We look for a crystal among 14 crystals of space group C2/m whose volume per atom is 21.4 Å³, to within 0.7 Å³. Each candidate is calculated in turn, using PBEsol in GPAW 26.7.0. Each candidate's mean atomic mass is already known. The table below shows these values.

```
candidate,mean atomic mass (u)
Ta2Se5,108
NbSb2,112
SiO2,20
TaAs2,110
TaFeO4,50
Sb4Te3Se2S,106
ScInCu2O4,44
Al2Ni,38
V3Te4,95
Li3In2Bi2,95
Na3In2CoO6,38
Y2Sc5N7,36
TiNb4N5,49
YHf,134
```

Among crystals of space group C2/m, a higher mean atomic mass mostly goes with a larger volume per atom. The search uses this rule to choose the next candidate.

First, TaAs2 is calculated. The result is 17.7 Å³. This is too low. A crystal with a higher mean atomic mass is next: YHf, with 134 u. It gives 25.5 Å³. A straight line through the last two results puts the target at a mean atomic mass of about 121 u. Of the crystals left, NbSb2 comes nearest with 112 u, and it gives 22.0 Å³. This crystal meets the requirement. The search ends after three runs.